### Finding the biaxial strain in the (0001) plane that gives ZrSn4Se2S8 (P3m1) a target band gap

This search asks which biaxial strain in the (0001) plane gives ZrSn4Se2S8 (P3m1) a band gap of 0.680 eV, within 0.008 eV. The calculations are done with PBE+D3(BJ) in GPAW. Runs can be done at 0, +0.5, +1 and +1.5 %, but not at any setting in between or beyond.

The search begins at 0 %, with a result of 0.535 eV.

Starting at one end of the range gave a value below what we want. From here the search can only go one way, so we try +1 %. The result is 0.677 eV. That falls close enough to 0.680 eV, and the search is done.